# Search over pressure for a target lattice parameter a in KSi2BO6 (P2_12_12_1)

The target is a lattice parameter a of 4.584 Å for KSi2BO6 (P2_12_12_1), within 0.006 Å. To find the pressure that gives it, runs with PET-OMAD-S+D3(BJ) in UPET 0.3.1 were made. For this search, the permitted settings are 0, 1.5, 3 and 4.5 GPa and no others.

Starting at 0 GPa, the calculation yields 4.661 Å.

Because pressure usually shortens the lattice parameters, a value that is too high calls for a move toward 1.5 GPa. The run there gives 4.618 Å.

The last two runs, joined by a straight line, point to about 2.7 GPa. Taking the nearest setting, 3 GPa, gives 4.580 Å.

The target of 4.584 Å is met within the tolerance, and no further runs are needed.

For reference, the complete set of runs is tabulated here in chronological order.

| pressure (GPa) | a (Å) |
|---|---|
| 0 | 4.661 |
| 1.5 | 4.618 |
| 3 | 4.580 |